For GaIn2As3 (P3m1), the question is which thickness of a film with (11-20) faces gives an ionisation energy of 5.115 eV, to within 0.010 eV. It is answered with r2SCAN calculations in the unnamed plane-wave code. No settings other than 4.3, 6.4, 8.5 and 10.7 Å are available for calculation.

The search starts at 4.3 Å, which gives 5.398 eV. Too high at the first, end-of-range setting. That leaves settings on one side only. The next, 8.5 Å, gives 5.175 eV. That moved towards the target but fell short. Going further, to 10.7 Å, gives 5.120 eV. That is close enough to 5.115 eV, and the search finishes here.